Target: a lattice parameter c of 18.503 Å for Ti2NbAlC2 (P3m1), within 0.020 Å. To get there, the pressure is changed and each run is calculated in SevenNet with SevenNet-0. Runs can be done only at 0, 3, 6, 9 and 12 GPa.

The first setting tried is 3 GPa, which gives 18.802 Å. Pressure usually shortens the lattice parameters. With the value too high, that points to 9 GPa as the next setting. Result: 18.567 Å.

A straight line through the last two runs reaches the target at about 10.6 GPa. The nearest available setting is 12 GPa, which gives 18.463 Å. Neighbouring settings 9 GPa and 12 GPa bracket 18.503 Å, and neither result is within the tolerance. So no setting is found. 12 GPa comes closest with 18.463 Å. Interpolating linearly gives about 10.8 GPa for the target.